For MgO (rock salt), we searched for the share of Mg replaced by Zn yielding a maximum zone-centre vibration frequency of 516.16 cm⁻¹ within 6.00 cm⁻¹, with each run calculated at the PBE level in VASP 6.6.1. Runs can be carried out only at 0, 25, 50, 75 and 100 %, with no intermediate settings.

The first run, at 0 %, gives 534.05 cm⁻¹.

With the first run placed at one end of the range of settings and its result too high, all remaining candidates lie on a single side. Among them, 50 % comes next, and it gives 483.65 cm⁻¹.

From a straight line through the last two points, the target should lie at roughly 18 %. The run at 25 %, the nearest setting available, yields 505.63 cm⁻¹.

Between the neighbouring settings 0 % and 25 %, the result passes through the target of 516.16 cm⁻¹, yet neither of them lies within the tolerance. The setting 25 % comes closest, giving 505.63 cm⁻¹, and a straight line between the two results reaches the target at about 16 %.